Suppose a minimum direct gap of 1.94 eV is required, within 0.05 eV. Which of 8 crystals that contain cadmium provides it? We calculate candidates one at a time, using VASP with r2SCAN.

Here are the candidates together with their volume per atom, taken from earlier calculations.

\begin{tabular}{lrr}
\hline
candidate & structure & volume per atom (Å³) \\
\hline
Cd7Te5Se2 & R3m & 33.4 \\
CdGe2SnO7 & C2 & 13.0 \\
ZnCd2WN4 & Pc & 14.3 \\
Cd3HgSe4 & P3m1 & 29.1 \\
ZnCd2Se2S & Cm & 25.6 \\
CdZnS2 & I-42d & 22.3 \\
Zn2Cd2TeSe3 & Cm & 27.1 \\
MgCdSe2 & P-6m2 & 26.2 \\
\hline
\end{tabular}

Among crystals that contain cadmium, earlier results show that the minimum direct gap is mostly smaller where the volume per atom is larger. This rule guides the search.

A first calculation on MgCdSe2 returns 1.10 eV.

As the value falls short of the target, the next candidate should have a smaller volume per atom. This is ZnCd2WN4, at 14.3 Å³, which gives 1.94 eV.

Here we have found the crystal in question, and no further run is needed.